The question here is at which share of F replaced by Cl the lattice parameter a of CsF (rock salt) reaches 5.9447 Å, within 0.0500 Å. We answer it with PET-OMAD-S calculations in UPET 0.3.1. Runs can be done at 0, 25, 50, 75 and 100 %, but not at any setting in between or beyond.

At 100 %, the first result is 6.8890 Å. The value from the first run, taken at one end of the settings, is too high. Settings on one side are all that is left to try. Next comes 75 %, giving 6.7324 Å. The last step went the right way but not far enough, so the next run is at 25 %, further on. It gives 6.2937 Å. Still short of the target in the same direction, we continue to 0 %, which gives 5.9458 Å. That meets the target of 5.9447 Å. The search is complete after four runs.